### Choosing the biaxial strain in the (001) plane for TaNbP2 (Pc) to reach a set volume per atom

Which biaxial strain in the (001) plane gives TaNbP2 (Pc) a volume per atom of 15.34 Å³, within 0.03 Å³? To find out, we ran PBEsol calculations in the unnamed code at several settings. The available settings for this search are -2, -1, 0, +1 and +2 %, so the answer has to be taken from these alone.

The initial setting is 0 %, and it gives 15.50 Å³.

Because stretching a crystal usually gives it more volume, a result that is too high tells us which side of the range to try next. We therefore choose -1 % and obtain 15.34 Å³. The run at -1 % gives 15.34 Å³, which meets the target of 15.34 Å³. In total, two runs were needed.